Calculations with PBEsol, performed in VASP, are used to determine the strain along [0001] under uniaxial stress at which Zr4WC5 (R-3m) attains a density of 8.224 g/cm³, to within 0.007 g/cm³. The set of settings at which calculations were possible is limited to -1.2, 0, +1.2 and +2.4 %.

A first run is made at 0 %, giving 8.324 g/cm³. The value obtained so far is too high. Since stretching a crystal usually lowers its density, the next run uses +1.2 %, which gives 8.275 g/cm³. Drawing a straight line through the two most recent results suggests about +2.4 %. The run is therefore made at +2.4 %, the nearest available setting, and yields 8.224 g/cm³. Since this agrees with the target of 8.224 g/cm³ to within the tolerance, the search concludes after three runs.

The complete sequence of runs is given in the table that follows, beginning with the earliest.

<table>
<tr><th>strain (%)</th><th>density (g/cm³)</th></tr>
<tr><td>0</td><td>8.324</td></tr>
<tr><td>1.2</td><td>8.275</td></tr>
<tr><td>2.4</td><td>8.224</td></tr>
</table>